**Looking through crystals of space group R-3m for a given effective electron mass**

Which of these 8 crystals of space group R-3m has an effective electron mass of 0.417 mₑ, within 0.030 mₑ? I answered this with PBE+D3(BJ) calculations in CP2K, one candidate after another.

I list the minimum direct gap of each candidate here, as known from earlier calculations.

```
candidate  minimum direct gap (eV)
CsIF2                        2.582
NaIF2                        2.496
CsAuF2                       0.411
Sr2NF                        1.677
KIF2                         2.514
GaP                          1.195
CsCuF2                       0.496
NaSbTe2                      0.989
```

For crystals of space group R-3m, earlier results suggest that the effective electron mass is mostly larger when the minimum direct gap is larger. I pick the next candidate with this in mind. For GaP, the first candidate, I get 0.264 mₑ. That is too low, so I take a crystal with a larger minimum direct gap: Sr2NF, with 1.677 eV. It gives 0.333 mₑ. Drawing a straight line through the two most recent results, the target corresponds to a minimum direct gap of roughly 2.264 eV. Of the candidates left, NaIF2 (2.496 eV) is nearest, and its result is 0.785 mₑ. I made three runs in total and stop here. The minimum direct gap of the wanted crystal should lie between 1.677 eV and 2.496 eV, according to the results and the guiding rule, yet no candidate left to try falls between those values. The closest I came was 0.333 mₑ, for Sr2NF.